The question was which strain along [001] under uniaxial stress brings the volume per atom of ScNiSb (half-Heusler) to 17.95 Å³, give or take 0.02 Å³. I answered it with LDA runs in CP2K 2026.2. The calculations can only be done at -2.4, -1.2, 0, +1.2 and +2.4 %, so those are the values to pick from.

The first run, at 0 %, gave 17.72 Å³.

So far the value is too low. Since stretching a crystal usually gives it more volume, the next setting should be +2.4 %. It gives 17.95 Å³. This lies within the tolerance of the target. The search took two runs.